# Looking through crystals that contain bismuth for a wanted shear modulus

Which of 15 crystals that contain bismuth has a shear modulus of 28.81 GPa, within 2.00 GPa? The shear modulus is calculated with PBEsol in VASP, one candidate at a time. Table of formation energies for the candidates, taken from earlier calculations:

| candidate | structure | formation energy (eV/atom) |
|---|---|---|
| LuBi | rock salt | -0.7585 |
| LiBiO3 | R3c | -1.3095 |
| BiSb | R3m | -0.0137 |
| NbBiO4 | I4_1/amd | -2.1116 |
| K2TaBiO6 | Amm2 | -1.9465 |
| Al2InBi3 | P3m1 | 0.1045 |
| MgPdBi | half-Heusler | -0.4876 |
| Sc3BiO6 | R3 | -3.0163 |
| CoBi | NiAs type | 0.1650 |
| BiSb7 | R3m | 0.0092 |
| MgTlBi | P4/nmm | -0.1657 |
| Mg3BiSb | C2/m | -0.3035 |
| KNa2Bi | Heusler | -0.4019 |
| AuPd2Bi | Heusler | -0.2063 |
| Sr2Bi | I4/mmm | -0.7949 |

Within crystals that contain bismuth, earlier results suggest that a higher formation energy mostly means a lower shear modulus. Candidates picked with that in mind. The first crystal calculated is KNa2Bi, giving 12.14 GPa. Going to a lower formation energy because the value is too low: LiBiO3, formation energy -1.3095 eV/atom, result 66.57 GPa. A straight line through the last two results puts the target at a formation energy of about -0.6799 eV/atom. Nearest of those left is LuBi, at -0.7585 eV/atom, and it gives 35.03 GPa. Going to a higher formation energy because the value is too high: MgPdBi, formation energy -0.4876 eV/atom, result 27.86 GPa. This is the crystal sought (target 28.81 GPa). Search stopped after four runs.